We screened 8 films with (10-10) faces for a minimum direct gap of 3.64 eV, within 0.03 eV, by calculating one candidate at a time with HSE06 in the unnamed code.

Prior calculations supplied the mean nearest-neighbour distance for the candidates, which is tabulated as follows.

| candidate | crystal structure | film | mean nearest-neighbour distance (Å) |
|---|---|---|---|
| In2S3(10-10) | R-3c | 3.8 Å | 2.47 |
| SrNiO3(10-10) | P6_3mc | 9.3 Å | 1.98 |
| Mg3N2(10-10) | P6_3/mmc | 12.0 Å | 2.04 |
| ZrGe2O6(10-10) | P-31m | 12.7 Å | 1.86 |
| AlCuO2(10-10) | P6_3/mmc | 9.9 Å | 1.85 |
| CsIBr2(10-10) | R-3m | 11.1 Å | 2.95 |
| K2Ge2Pb2O7(10-10) | P-3 | 15.0 Å | 1.96 |
| AlAgO2(10-10) | P6_3/mmc | 7.5 Å | 1.93 |

Candidates were chosen according to earlier findings for films with (10-10) faces, in which a larger mean nearest-neighbour distance mostly accompanied a smaller minimum direct gap.

1. For CsIBr2(10-10), calculated first, the minimum direct gap came out as 3.00 eV.
2. This result was too low, so a crystal with a smaller mean nearest-neighbour distance was taken next: In2S3(10-10), with 2.47 Å, gave 2.96 eV.
3. The result for In2S3(10-10) moved away from the target, contrary to the rule of thumb, so the mean nearest-neighbour distance did not determine the outcome alone. The search continued. Since the value fell short of the target, the next candidate was chosen with a smaller mean nearest-neighbour distance. The calculation for Mg3N2(10-10) (2.04 Å) yielded 1.26 eV.
4. Against the expected tendency, Mg3N2(10-10) gave a value further from the target. The mean nearest-neighbour distance was therefore not the only factor, and the search went on. As the result was too low, AlCuO2(10-10) followed, with a smaller mean nearest-neighbour distance of 1.85 Å. It gave 3.67 eV.

The result met the target of 3.64 eV within the tolerance, and this crystal was taken as the one sought.